**Search for a chosen shear modulus among crystals that contain lead**

Which of 12 crystals that contain lead has a shear modulus of 111 GPa, within 2 GPa? The shear modulus is calculated for one candidate at a time, with LDA in the unnamed plane-wave code. Earlier calculations provide the formation energy of all candidates. They are collected in the table below.

<table>
<tr><th>candidate</th><th>formation energy (eV/atom)</th></tr>
<tr><td>Sn2Pb2Se3S (I4/mmm)</td><td>-0.498</td></tr>
<tr><td>NbPbS2 (P6_3/mmc)</td><td>-1.073</td></tr>
<tr><td>CaTi2PbO6 (P4/mmm)</td><td>-3.044</td></tr>
<tr><td>MoPb2 (P6_222)</td><td>0.644</td></tr>
<tr><td>PbZrO3 (cubic perovskite)</td><td>-2.715</td></tr>
<tr><td>CaSn2PbO6 (P4/mmm)</td><td>-2.027</td></tr>
<tr><td>GeSnPb2Se4 (P4/mmm)</td><td>-0.385</td></tr>
<tr><td>Ge2SnPbSe4 (P4/mmm)</td><td>-0.296</td></tr>
<tr><td>TaPbS2 (P6_3/mmc)</td><td>-1.041</td></tr>
<tr><td>CsPbBrCl2 (P4/mmm)</td><td>-1.600</td></tr>
<tr><td>HfSnPb2O6 (C2/m)</td><td>-2.266</td></tr>
<tr><td>TiRuPb2O6 (P4/mmm)</td><td>-1.949</td></tr>
</table>

The search was guided by earlier results for crystals that contain lead. In these, the shear modulus is mostly lower where the formation energy is higher.

The search begins with NbPbS2, which gives 30 GPa. This lies below the target. A lower formation energy is needed. CaTi2PbO6 has -3.044 eV/atom and gives 110 GPa. This is the crystal that was looked for. No further crystals were checked.